The aim is to find a crystal among 8 crystals of space group P4_2/mnm whose volume per atom is 12.58 Å³, accurate to 0.09 Å³. Candidates are run one at a time with WC in GPAW. For every candidate, the mean atomic mass is known in advance and is listed below.

```
candidate  mean atomic mass (u)
SnO2                       50.2
WSe2                      113.9
FeF2                       31.3
TiO2                       26.6
ZrO2                       41.1
BeO                        12.5
WO2                        71.9
HfO2                       70.2
```

The choice is guided by earlier results for crystals of space group P4_2/mnm, in which candidates with a higher mean atomic mass mostly have a larger volume per atom. Starting with TiO2, the result is 10.38 Å³. Since the value is too low, a crystal with a higher mean atomic mass comes next. That is ZrO2, at 41.1 u, and it yields 12.63 Å³. This is the crystal we were looking for, so the search ends here.